At which share of Si replaced by Ge does the lattice parameter a of Si2N2O (Cmc2_1) reach 9.1658 Å, within 0.0200 Å? Calculations with PBEsol in the unnamed code are used to answer this question. Within this study, a crystal can be computed at 0, 25, 50, 75 and 100 % only.

An initial run is made at 100 %, and it gives 9.3434 Å. With the extreme setting of the first run giving too high a result, every remaining candidate lay on a single side of it. Of these, 75 % was tried next, and the calculation returned 9.2415 Å.

A linear estimate from the two most recent results points to roughly 56 %. The closest setting that can be used is 50 %, and it yields 9.1568 Å. The result falls within the tolerance, which concludes the search.